### Picking one of the crystals of space group Pmm2 by its formation energy

We want to find, among 13 crystals of space group Pmm2, one with a formation energy of -1.687 eV/atom, give or take 0.070 eV/atom. I calculate the formation energy with PBEsol in Quantum ESPRESSO 7.5 for one candidate after the other. We already know the mean atomic mass of all the candidates. They are listed here:

```json
[
  {"candidate": "HfTa2NbN4", "mean atomic mass (u)": 86.2},
  {"candidate": "LiMn2AgO4", "mean atomic mass (u)": 36.1},
  {"candidate": "NbGe2Sn", "mean atomic mass (u)": 89.2},
  {"candidate": "KLiMn2O4", "mean atomic mass (u)": 27.5},
  {"candidate": "MnFeCo2Ni4", "mean atomic mass (u)": 57.9},
  {"candidate": "GaGe2Sn", "mean atomic mass (u)": 83.4},
  {"candidate": "KNaAgI3", "mean atomic mass (u)": 91.8},
  {"candidate": "MgZn5Te6", "mean atomic mass (u)": 93.1},
  {"candidate": "HfW2SiO10", "mean atomic mass (u)": 52.4},
  {"candidate": "Cd3SbP", "mean atomic mass (u)": 98.0},
  {"candidate": "FeCoAu", "mean atomic mass (u)": 103.9},
  {"candidate": "ZrTi3Si8", "mean atomic mass (u)": 38.3},
  {"candidate": "CsGaTeO", "mean atomic mass (u)": 86.6}
]
```

In earlier results for crystals of space group Pmm2, the ones with a higher mean atomic mass were mostly also the ones with a higher formation energy, and that guided the order of the search.

First came KNaAgI3. Its formation energy came out at -1.079 eV/atom.

The result lies above the target. The next candidate was GaGe2Sn, with a lower mean atomic mass of 83.4 u, and it gave 0.132 eV/atom.

Against the rule of thumb, GaGe2Sn took the result further from the target. So the mean atomic mass is only part of the picture, and the search continues. Since the result is above the target, I moved to a lower mean atomic mass and took KLiMn2O4 (27.5 u), which gave -1.702 eV/atom.

That matches the target of -1.687 eV/atom within the tolerance, so this is the crystal I was looking for. It took three runs to find it.